For HfSe2 (CdI2 type), we searched for the share of Hf replaced by Zr at which the lattice parameter c equals 6.0547 Å to within 0.0030 Å, using PBE+D3(BJ) as implemented in VASP. Only the settings 0, 33.3, 66.7 and 100 % are accessible in these calculations.

We started at 33.3 %, which gives 6.0672 Å. Because the value is too high and one run gives no direction, we made a second run at 0 %. This yields 6.0815 Å. The linear estimate based on the last two runs is about 62 %. At 66.7 %, the nearest setting available, the result is 6.0527 Å. This is within the tolerance, so the search is complete.